Screening crystals of space group R3 for a specified band gap

Aim: to find which of 15 crystals of space group R3 has a band gap of 2.801 eV, within 0.200 eV. The band gap is calculated with LDA in VASP, one candidate at a time.

The candidates and their volume per atom, as obtained in earlier calculations, are set out below.

| candidate | volume per atom (Å³) |
|---|---|
| Li2NbOsSe6 | 19.2 |
| LuGaIn2O6 | 11.7 |
| ScAl5N6 | 10.8 |
| Al4Pt3Rh | 14.0 |
| HfPbBi2O6 | 15.0 |
| ScAlGa2O6 | 9.7 |
| Mg6TeSe5 | 26.5 |
| Al2GaInSe6 | 21.3 |
| Al2GaInS6 | 18.0 |
| YScAlInO6 | 11.4 |
| Mg2TiGeO6 | 9.7 |
| YSc2InO6 | 12.1 |
| Al2GaInO6 | 9.5 |
| Si11Sn | 20.7 |
| GdGa3O6 | 10.4 |

For crystals of space group R3, previous results show that the band gap is mostly smaller where the volume per atom is larger. The next candidate is chosen with this in mind. Al4Pt3Rh is calculated first, giving a band gap of 0.000 eV. Too low. Moving to a smaller volume per atom, the search takes Al2GaInO6, whose volume per atom is 9.5 Å³, and obtains 3.264 eV. Joining the two latest results by a straight line places the target near a volume per atom of 10.1 Å³. GdGa3O6, with 10.4 Å³, is the nearest remaining candidate and yields 2.883 eV. The result matches the target of 2.801 eV, so this crystal is the one looked for, found after three runs.